Effect of strain along [100] under uniaxial stress on the density of MgZnO2 (P4/mmm), with a target value in view

The aim is to find the strain along [100] under uniaxial stress at which MgZnO2 (P4/mmm) has a density of 5.49 g/cm³, to within 0.01 g/cm³. I use LDA in GPAW. The settings I can compute are limited to -1, 0, +1 and +2 %.

Run one, at 0 %: 5.51 g/cm³.

Result so far: too high. It is known that stretching a crystal usually lowers its density, which points to +1 %. That run gives 5.48 g/cm³.

This result lies within the tolerance of the target, and I stop after two runs.

I estimate by interpolation that exactly 5.49 g/cm³ corresponds to about +0.67 %.